### CaZnCd (Ima2): search over biaxial strain in the (001) plane for a target strain normal to the plane

Question for this entry: at which biaxial strain in the (001) plane does the strain normal to the plane of CaZnCd (Ima2) come to 1.67 % (within 0.20 %)? I answer it with PBE runs in VASP. The settings open to me are -3, -1.5, +1.5 and +3 %, and nothing else.

Starting at -1.5 %, I get 1.09 %. So far the result is too low. I know that a crystal that is stretched in a plane usually gets thinner across it, so the next setting to try was -3 %. It gave 2.22 %. I have to stop without a match. The target of 1.67 % falls between the results for -3 % and -1.5 %, and no setting lies between those two. Neither result is close enough. -3 % comes nearest, at 2.22 %. Interpolating linearly, the target would be reached at about -2.3 %.